### Finding the biaxial strain in the (0001) plane that gives Ge3N4 (P31c) the wanted minimum direct gap

Task: find the biaxial strain in the (0001) plane at which the minimum direct gap of Ge3N4 (P31c) reaches 2.615 eV, within 0.020 eV. Calculations use PBEsol in VASP. We can run at -2.4, -1.6, -0.8 and 0 % and at no other setting.

We begin at 0 % and get 2.281 eV. Run one was made at an extreme setting and came out too low. That leaves settings on one side only. -1.6 % is next, with a result of 2.602 eV. The target was 2.615 eV. This result is within the tolerance, so the search stops.